**Pressure and the volume per atom of ReMoS4 (P-3m1)**

This search looked for the pressure that brought the volume per atom of ReMoS4 (P-3m1) to 17.38 Å³, within 0.02 Å³, using rev-vdW-DF2 calculations in CP2K. The settings open to the runs were limited to 0, 0.5, 1 and 1.5 GPa.

At 1 GPa, the first result was 17.52 Å³.

The last value was too high. The next setting, 1.5 GPa, was taken from the side indicated by the fact that pressure lowers the volume per atom, and the run gave 17.37 Å³.

The result matched the target of 17.38 Å³ within the tolerance, and no further runs were made.